### Picking a crystal by surface energy among films with (10-10) faces

In this exercise, the surface energy of 13 films with (10-10) faces is calculated one at a time with PBEsol in VASP until one comes within 0.1 J/m² of 2.0 J/m². Known from earlier calculations, the mean nearest-neighbour distance of each candidate is given in the following table.

| candidate | crystal structure | film | mean nearest-neighbour distance (Å) |
|---|---|---|---|
| FeNi(10-10) | R-3m | 5.7 Å | 2.412 |
| SrMg2(10-10) | P6_3/mmc | 11.1 Å | 3.292 |
| CuAuSb2(10-10) | P-3m1 | 14.8 Å | 2.643 |
| MgAl(10-10) | R-3m | 3.5 Å | 2.813 |
| Ti4Al2CN(10-10) | P-3m1 | 5.2 Å | 2.199 |
| SrAg4Sb2(10-10) | R-3m | 4.1 Å | 2.787 |
| AlCu(10-10) | R-3m | 5.6 Å | 2.483 |
| CrSb(10-10) | NiAs type | 13.7 Å | 2.679 |
| CoRh(10-10) | R-3m | 3.8 Å | 2.426 |
| Pd(10-10) | hcp | 11.8 Å | 2.681 |
| Al5GaN6(10-10) | P31m | 14.1 Å | 1.865 |
| AlCo(10-10) | R-3m | 4.6 Å | 2.353 |
| Ni(10-10) | hcp | 4.2 Å | 2.384 |

In earlier results for films with (10-10) faces, crystals with a larger mean nearest-neighbour distance mostly show a lower surface energy. That is the rule used here to select candidates.

The first candidate is AlCu(10-10), with a surface energy of 1.2 J/m².

Since the result is too low, we pick a crystal with a smaller mean nearest-neighbour distance, namely Ti4Al2CN(10-10) (2.199 Å), and get 2.6 J/m².

From a linear estimate based on the last two results, the target lies near a mean nearest-neighbour distance of 2.321 Å. We take AlCo(10-10) (2.353 Å) and get 1.8 J/m².

No untried candidate has a mean nearest-neighbour distance between 2.199 Å and 2.353 Å, which is where the results so far and the search rule place the wanted crystal. With that, the search is over after three runs. The nearest value came from AlCo(10-10): 1.8 J/m².